### Finding the pressure at which MgScSe2I (I-4m2) reaches a target mean nearest-neighbour distance

I looked for the pressure that brings the mean nearest-neighbour distance of MgScSe2I (I-4m2) to 2.5441 Å, within 0.0040 Å, using LDA in SIESTA and trying one setting after another. Bear in mind that the calculations can be set up at 0, 1.5, 3, 4.5 and 6 GPa and at no other settings.

The first setting was 0 GPa, with a result of 2.6220 Å.

The value so far was too high, and since pressure usually brings the atoms closer together, the next setting had to lie on the side that corrects this. I chose 3 GPa, which gave 2.5796 Å.

Drawing a straight line through the last two results puts the target at roughly 5.5 GPa. The closest setting I could use was 6 GPa, and there the result was 2.5455 Å.

Since this lies within the tolerance, the search was complete after three runs.